# Finding the biaxial strain in the (10-10) plane that gives ZnHgSeS (P3m1) the wanted mean nearest-neighbour distance

The goal is a mean nearest-neighbour distance of 2.4084 Å for ZnHgSeS (P3m1), within 0.0020 Å. We vary the biaxial strain in the (10-10) plane and calculate each setting with rVV10+U in VASP. We can run the calculations only at -4.5, -3, -1.5 and 0 %.

Our first run uses 0 % and returns 2.4350 Å. The current value is too high. Physics tells us that stretching a crystal usually moves its atoms apart. On that basis we pick -3 % next and get 2.4097 Å. This meets the target of 2.4084 Å within the tolerance, which ends the search after two runs.